## Selecting by Debye temperature among crystals of space group Pm

Among 10 crystals of space group Pm, I wanted to find one with a Debye temperature of 433.3 K, allowing 10.0 K. Rather than calculating all of them, I computed the Debye temperature with PET-OMat-S in UPET for one candidate after another. For each candidate the mean atomic mass is already known. It is listed in the following table.

| candidate | mean atomic mass (u) |
|---|---|
| ZrTi3Si4 | 43 |
| Ta5Nb3C2N2 | 103 |
| Al3In5Sb6AsP | 93 |
| Pd3PtSi4 | 78 |
| Ir4Si3Ge | 116 |
| Mg2CdCoO4 | 35 |
| Si5SnN8 | 27 |
| ZrTi3Si3Ge | 49 |
| AlGa3SbAs3 | 73 |
| MnAl5Co2PtIr | 70 |

For crystals of space group Pm, previous results indicate that the Debye temperature is mostly lower when the mean atomic mass is higher. This tells me which candidate to take next. I began with ZrTi3Si4, for which the Debye temperature comes out as 581.6 K. As the value is too high, I went on to AlGa3SbAs3, whose mean atomic mass of 73 u is higher. The calculation gives 305.3 K. From the last two results, a linear estimate gives a mean atomic mass of about 59 u for the target. The candidate left with the closest mean atomic mass is ZrTi3Si3Ge (49 u), and it gives 516.0 K. The result is above the target. Moving to a higher mean atomic mass, I took MnAl5Co2PtIr, at 70 u, which gives 432.2 K. This is the crystal I was looking for, so the search ends here, after four runs.